Our aim was to tune the biaxial strain in the (001) plane until the volume per atom of YMnCo (Imma) came within 0.030 Å³ of 15.169 Å³. All runs were done in the unnamed plane-wave code with PBEsol. Only the settings -2, -1, 0, +1 and +2 % were possible for the runs.

The first run, at +1 %, gives 15.327 Å³. Our current value is too high. From physics we expect that stretching a crystal usually gives it more volume. Following that, we chose 0 %, and it gave 15.185 Å³. That lies within the tolerance of the target, so no more runs are needed.